Target: Young's modulus of 133 GPa, within 5 GPa, among 8 crystals of space group F-43m. Method MACE-MPA-0+D3(BJ), program MACE 0.3.16, one candidate per run. From earlier calculations, the formation energy is available for every candidate. These values are tabulated below.

| candidate | formation energy (eV/atom) |
|---|---|
| MgZnAl4O8 | -3.03 |
| TiSiO4 | -2.98 |
| ZnGa4CdO8 | -1.92 |
| HfMnIrGe | -0.44 |
| ZnAl4CdO8 | -2.73 |
| AlInBi2 | 0.14 |
| SiGeO4 | -2.31 |
| Sc4ZnCdO8 | -3.07 |

For crystals of space group F-43m, a higher formation energy has mostly been found together with a lower Young's modulus in earlier results. The next candidate was selected on this basis.

Starting with AlInBi2, a Young's modulus of 26 GPa is obtained. Below target, hence a candidate with a lower formation energy: ZnGa4CdO8 (formation energy -1.92 eV/atom) gives 161 GPa. The value exceeds the target. A higher formation energy is chosen, that of HfMnIrGe (-0.44 eV/atom), giving 89 GPa. Closest result so far: 161 GPa, for ZnGa4CdO8. By the guiding rule and the computed values, the wanted formation energy should fall between -1.92 eV/atom and -0.44 eV/atom. No untried candidate is found there, so the search toward 133 GPa is closed after three runs.